At which strain along [001] under uniaxial stress does the volume per atom of Zn3CdTe2S2 (Cmm2) come to 24.81 Å³? We accept results within 0.01 Å³. The calculations use PET-OMAD-S in UPET 0.3.1. The runs are limited to 0, +0.5, +1 and +1.5 %.

At 0 %, the first run gives 24.75 Å³. The value so far is too low. We know that stretching a crystal usually gives it more volume. So the next run used +0.5 %. It gave 24.78 Å³. A linear estimate from the last two runs gives about +1.00 %. The closest setting we have is +1 %. The run there gives 24.81 Å³. That is close enough to the target of 24.81 Å³. The search stops here.

Table of all runs, in the order they were carried out:

```
strain (%)  volume per atom (Å³)
0                          24.75
0.5                        24.78
1                          24.81
```